Among 10 crystals of space group R3m, a crystal with a minimum direct gap of 0.41 eV, within 0.10 eV, is sought. Calculations with PBE in GPAW are carried out for one candidate after another.

The candidates are listed below together with their known mean atomic mass.

| candidate | mean atomic mass (u) |
|---|---|
| Zr2Fe2AsI | 83 |
| Mg2SeS | 40 |
| SiC3 | 16 |
| GeSnTeS | 88 |
| RbAgIBr | 100 |
| ScBN2 | 21 |
| SnPbP2 | 97 |
| SrCaPt3O8 | 65 |
| Na4PbTeC | 63 |
| RbClO3 | 34 |

The choice was guided by earlier results for crystals of space group R3m, in which the minimum direct gap is mostly smaller where the mean atomic mass is higher.

First, ScBN2 is calculated, giving a minimum direct gap of 2.62 eV. The last value lies above the target. Moving to a higher mean atomic mass, SrCaPt3O8 (65 u) is calculated, and 0.89 eV is obtained. The straight line through the two latest results indicates a mean atomic mass of about 77 u. Among those left, Zr2Fe2AsI, at 83 u, is nearest. It yields 0.57 eV. A straight line through the last two results puts the target at a mean atomic mass of about 92 u. Of the remaining candidates, GeSnTeS comes closest with 88 u, and it gives 0.43 eV. The target of 0.41 eV is matched within the tolerance by this crystal, and the search was closed after four runs.